Aim: find the pressure at which BN (Fmm2) has a band gap of 2.84 eV, within 0.03 eV. Method: LDA, run in Quantum ESPRESSO. The choice is restricted to 0, 1, 2, 3 and 4 GPa.

Starting at 2 GPa, the value comes out at 2.97 eV. The value is above the target. With only one run the direction is unclear, so 4 GPa is tried next, giving 2.75 eV. Drawing a straight line through the last two results puts the target near 3.2 GPa. At 3 GPa, the nearest available, the value is 2.85 eV. The result is within the tolerance. The search is complete after three runs.